At what share of Sn replaced by Si does the volume per atom of Sn (I4_1/amd) come to 15.380 Å³, within 0.600 Å³? Calculations with vdW-DF-cx in SIESTA will settle this. We should keep in mind that runs can only be made at the following settings: 0, 25, 62.5, 75 and 100 %.

A first run at 0 % yields 28.009 Å³.

With the first run at one end of the range and its value too high, there is only one direction left to search. 62.5 % comes next and yields 20.466 Å³.

We are closer, though not yet there. Continuing to 100 %, we find 15.531 Å³.

That lies within the tolerance of the target, so the search ends here.